I search for the pressure that gives Cs2PbF6 (Fm-3m) a density of 5.112 g/cm³ (tolerance 0.030 g/cm³), calculating with r2SCAN in VASP. Runs are possible at 0, 0.5, 1 and 2 GPa only, so I have to work with those points.

Run 1, at 0 GPa, gives 4.977 g/cm³. The value so far is too low. Since pressure raises the density, I moved to 1 GPa, which gives 5.263 g/cm³. A straight line through the last two runs reaches the target at about 0.47 GPa. The nearest available setting is 0.5 GPa, which gives 5.129 g/cm³. The result matches the target of 5.112 g/cm³ closely enough, so I end the search.